A target in-plane stress of -0.23 GPa for Ba4Bi3 (I-43d), within 0.03 GPa, is approached by varying the biaxial strain in the (111) plane, with each run computed using CHGNet 0.3.0 in the chgnet package. Only the settings -1.5, -0.75, +0.75 and +1.5 % were accessible to the calculations.

An initial run at +0.75 % yields 0.15 GPa. The current value was too high. Given that more stretching needs more tensile stress, a run at -0.75 % was carried out, and -0.17 GPa was found. The direction is confirmed but the distance is too short, so the next run is placed at -1.5 %. It results in -0.32 GPa. No setting meets the tolerance. The neighbouring settings -1.5 % and -0.75 % give results either side of the target of -0.23 GPa, but neither lies close enough. The nearer is -0.75 %, with -0.17 GPa, and a straight line between the two results reaches -0.23 GPa at about -1.05 %.